Screening crystals of two elements by density

This entry searches 10 crystals of two elements for one with a density of 9.28 g/cm³, allowing 0.40 g/cm³. I calculate candidates in turn with PBE, using VASP 6.6.1. The mean atomic mass of each candidate is already known and is listed below.

| candidate | structure | mean atomic mass (u) |
|---|---|---|
| Ta3Cr | Cu3Au type | 148.71 |
| RuOs2 | I4_1/amd | 160.51 |
| Al2Cu | I4/mcm | 39.17 |
| BiAs | Cmcm | 141.95 |
| SnH3 | R-3c | 30.43 |
| ErCl | CsCl type | 101.35 |
| Ge3Sn2 | P-3m1 | 91.06 |
| TaIn | rock salt | 147.88 |
| LiBi3 | P4/mmm | 158.47 |
| Cd2Se5 | I4/m | 88.52 |

Earlier results for crystals of two elements show that those with a higher mean atomic mass mostly have a higher density. This guides the choice of the next candidate.

The calculation for Ta3Cr, the first candidate, gives 13.94 g/cm³.

That is too high, so the next candidate should have a lower mean atomic mass: Cd2Se5, with 88.52 u. It gives 5.25 g/cm³.

The last two results, on a straight line, call for a mean atomic mass near 116.43 u. ErCl comes closest with 101.35 u and gives 7.73 g/cm³.

That is too low, so the next candidate should have a higher mean atomic mass: BiAs, with 141.95 u. It gives 8.34 g/cm³.

The result is below the target. I turn to a crystal with a higher mean atomic mass, TaIn (147.88 u), which gives 11.06 g/cm³.

Summary after five runs: the search found no crystal. With 9.28 g/cm³ as the target, the search rule and the results in hand place the wanted mean atomic mass between 141.95 u and 147.88 u, and no remaining candidate has a value there. The closest result was 8.34 g/cm³, for BiAs.